Calculations with PBEsol in GPAW determine at which biaxial strain in the (001) plane the mean nearest-neighbour distance of Zn2Cd2TeSe3 (Cm) reaches 2.5064 Å, to within 0.0020 Å. No setting other than -4.5, -3, -1.5 and 0 % can be run.

The search starts at 0 %, which gives 2.5292 Å. The current value is too high, and stretching a crystal usually moves its atoms apart. This points to -1.5 % as the next setting. It gives 2.5169 Å. Drawing a straight line through the last two points puts the target near -2.8 %. At -3 %, the nearest available setting, the value is 2.5052 Å. The result lies close enough to 2.5064 Å, within the tolerance, and the search is complete.